The question here is at which biaxial strain in its plane the maximum zone-centre phonon frequency without LO shift of Hf2TiSe3S3 (single layer) reaches 294.54 cm⁻¹, within 1.00 cm⁻¹. Calculations with PBE in GPAW 26.7.0 are used to answer it. Calculations are available only at the following settings: 0, +1, +2 and +3 %.

We begin at 0 % and obtain 316.87 cm⁻¹. Starting at the limit of the range, the first run gave too high a value. The remaining settings all lie on one side of it. Of these, +2 % comes next. Its run gives 302.28 cm⁻¹. A straight line through the last two runs reaches the target at about +3.1 %. The nearest available setting is +3 %, which gives 295.00 cm⁻¹. This is close enough to 294.54 cm⁻¹ to end the search, which took three runs in total.